At which strain along [1-100] under uniaxial stress does the volume per atom of Si3N4 (P6_3/m) reach 10.69 Å³, within 0.01 Å³? Calculations with PET-OMat-S in UPET are used to find out. Runs can be done only at -1, 0, +1 and +2 %, and at no other settings.

At +1 %, the first result is 10.67 Å³. So far the result is too low, and stretching a crystal usually gives it more volume. That points to +2 %, and the run there gives 10.72 Å³. The search ends without a match. The target of 10.69 Å³ falls between the results for the neighbouring settings +1 % and +2 %, and both miss the tolerance. +1 % comes closest with 10.67 Å³. Interpolating linearly puts the target at roughly +1.4 %.